# Setting biaxial strain in the (110) plane so that TaVSi2As2 (P4mm) has the wanted density

Question: at which biaxial strain in the (110) plane does the density of TaVSi2As2 (P4mm) reach 8.13 g/cm³, within 0.02 g/cm³? Answered with LDA calculations in the unnamed code. Runs are limited to 0, +1.2, +2.4 and +3.6 %.

Run 1 at 0 % yields 8.30 g/cm³.

The value so far is too high. Since stretching a crystal usually lowers its density, the next setting is +1.2 %, which gives 8.14 g/cm³. This is within the tolerance, so the search ends.